Aim: find the share of Ge replaced by C at which Si4Ge5Sn (Cm) has a maximum zone-centre vibration frequency of 722 cm⁻¹, within 6 cm⁻¹. Method: PET-OMAD-S, run in UPET 0.3.1. Calculations are limited to 20, 60, 80 and 100 %.

Starting at 100 %, the value comes out at 847 cm⁻¹.
60 % comes next and gives 769 cm⁻¹. The opening run, made at the end of the range, came out too high, which left only one direction to search.
Drawing a straight line through the last two results puts the target near 36 %. At 20 %, the nearest available, the value is 725 cm⁻¹.
This lies close enough to the target of 722 cm⁻¹, and the search stops after three runs.